# A search over crystals of space group P-3m1 that contain molybdenum for a chosen volume per atom

Here the question is which crystal among 10 crystals of space group P-3m1 that contain molybdenum reaches a volume per atom of 22.7 Å³, within 0.7 Å³. We calculate the volume per atom candidate by candidate with PBE in VASP 6.6.1. For each candidate we already know the mean atomic mass, as listed below.

| candidate | mean atomic mass (u) |
|---|---|
| Sc4Mo | 55 |
| MgHfMo4B12 | 40 |
| Mg2MoH | 36 |
| VMo3S8 | 50 |
| Mo2Cl3 | 60 |
| NbMoTe4 | 117 |
| MoTe2 | 117 |
| NbMo3Te8 | 117 |
| TaMo2C3 | 68 |
| Mo3H2 | 58 |

Earlier results for crystals of space group P-3m1 that contain molybdenum show that those with a higher mean atomic mass mostly have a larger volume per atom, and we use this to guide the choice of candidates.

We start with MgHfMo4B12, whose volume per atom comes out as 9.0 Å³.

Too low. A crystal with a higher mean atomic mass should bring us closer, so we try NbMoTe4 with 117 u, which gives 27.8 Å³.

The result lies above the target. Following the rule of thumb, we pick a crystal whose mean atomic mass is lower, namely Mo2Cl3 (60 u), and obtain 22.3 Å³.

That makes this crystal the one sought, and no further candidates need to be checked.